This part looks for the thickness of a film with (010) faces that gives InSn (C2/m) a work function of 4.122 eV, within 0.005 eV. All runs use PBEsol in VASP 6.6.1. Calculations are only available at the following settings: 5.1, 6.8, 8.5 and 10.1 Å.

To begin with, we calculate at 10.1 Å and get 4.013 eV. A first run at the outermost setting gave a value that was too low. The only way to go from there is toward the other end, so we tried 6.8 Å next and got 4.024 eV. We are getting closer but have not reached the target yet, so we continue to 5.1 Å, which gives 4.120 eV. This is close enough to the target of 4.122 eV, and the search ends after three runs.